This section searches for the biaxial strain in the (100) plane that gives LiFePO4 (Pnma) a volume per atom of 10.811 Å³, within 0.010 Å³, using PBE in VASP 6.6.1. Only the settings -0.8, 0, +0.8 and +1.6 % can be used for runs.

Our first setting is 0 %. The result is 10.626 Å³. The next run uses +0.8 %. It was chosen because the value so far is too low and because stretching a crystal usually gives it more volume. The result is 10.717 Å³. Drawing a straight line through the last two results, we expect the target near +1.63 %. We run the closest available setting, +1.6 %, and get 10.811 Å³. That is close enough to 10.811 Å³ to fall within the tolerance, and the search stops after three runs.